Exercise: at which biaxial strain in the (001) plane does the density of Ba2ZrPbO6 (Fm-3m) reach 7.386 g/cm³, within 0.020 g/cm³? Calculations with PBEsol in SIESTA answer this. We may compute the crystal at -3, -2, -1 and 0 % and at no other setting.

A first run at 0 % yields 7.284 g/cm³. So far the result is too low, and stretching a crystal usually lowers its density. This points to −2 %, which gives 7.497 g/cm³. A linear estimate gives about −1.0 %. The nearest setting that can be run is −1 %. It gives 7.391 g/cm³. This lies within the tolerance, so the search ends after three runs.

The table below collects each run in turn, from first to last.

| strain (%) | density (g/cm³) |
|---|---|
| 0 | 7.284 |
| −2 | 7.497 |
| −1 | 7.391 |